At which pressure does the density of LiF (rock salt) reach 2.84 g/cm³, within 0.03 g/cm³? We answer this with a series of PBEsol calculations in VASP 6.6.1. Runs were possible at 0, 5, 10, 15 and 20 GPa and at no other settings, which limits the question to these points.

At 20 GPa, the initial run gives 3.22 g/cm³. The value so far was too high. Because pressure raises the density, the next run used 10 GPa, which gave 2.99 g/cm³. The straight line through the two latest points crosses the target at about 3.5 GPa, and the nearest available setting, 5 GPa, yields 2.85 g/cm³. This meets the target of 2.84 g/cm³ within the tolerance, and the search stops.